The aim here is to find the share of Si replaced by Sn for which SiGe (zinc blende) has a volume per atom of 21.07 Å³, to within 0.40 Å³. Calculations were carried out with VASP at the r2SCAN level. Runs are available at 0, 25, 50, 75 and 100 % and at no other settings.

We began at 100 %, which yields 28.75 Å³. Since the first run was made at an extreme setting and the value obtained was too high, the remaining settings all lie on one side. Of these, 50 % is the next, and it gives 24.75 Å³. The last two values, joined by a straight line, point to about 4 %. Since 0 % is the closest available setting, it was used next and gives 21.29 Å³. With the target of 21.07 Å³ now matched within the tolerance, the search ends after three runs.